A search over biaxial strain in the (0001) plane for a target minimum direct gap in Cs6Cl4O (R-3c)

The question is at which biaxial strain in the (0001) plane the minimum direct gap of Cs6Cl4O (R-3c) reaches 1.83 eV, within 0.01 eV. We answer it with PBE calculations in CP2K. For this question, only the settings -2, -1, 0, +1 and +2 % are open to us in the runs.

Run 1 is made at 0 %. Result: 1.74 eV.
That is too low. With one run we cannot tell which way to go, so a second run is made at +2 %. It gives 1.65 eV.
From a linear estimate through the two most recent runs, the target should lie at about -2.0 %. The next run is at -2 %, the nearest available setting, and gives 1.83 eV.
The result is within the tolerance, which completes the search. In total we made three runs.